The task is to identify, among 8 films with (11-20) faces, a crystal whose ionisation energy equals 6.091 eV within 0.040 eV. Calculations are performed with PBE in VASP for one candidate at a time. The following table lists the band gap of each candidate, as known from earlier calculations.

| candidate | crystal structure | film | band gap (eV) |
|---|---|---|---|
| Sr2NF(11-20) | R-3m | 7.6 Å | 0.58 |
| Ga2SiTe(11-20) | P3m1 | 6.2 Å | 0.55 |
| AlGa2N3(11-20) | P3m1 | 9.5 Å | 1.73 |
| Al3B3SbN5(11-20) | – | 9 Å, Sb at the surface | 1.07 |
| Ge3Sn(11-20) | P3m1 | 4.2 Å, H-capped | 2.41 |
| CdZnS2(11-20) | P3m1 | 6.0 Å | 2.22 |
| Al2InP3(11-20) | P3m1 | 6.0 Å | 0.64 |
| ZnHg2SeS2(11-20) | P3m1 | 8.3 Å | 1.00 |

In earlier results for films with (11-20) faces, those with a larger band gap have mostly shown a higher ionisation energy too, and the selection of candidates relies on this. We begin with Al2InP3(11-20), and the calculation gives 5.514 eV. Since the result lies below the target, we turn to a crystal with a larger band gap, namely ZnHg2SeS2(11-20) at 1.00 eV. It gives 5.663 eV. From the last two results on a straight line, the target lies at about 2.03 eV in band gap. The run on CdZnS2(11-20) (2.22 eV) gives 6.114 eV. With this value inside the tolerance, the crystal sought has been found, and the search ends after three runs.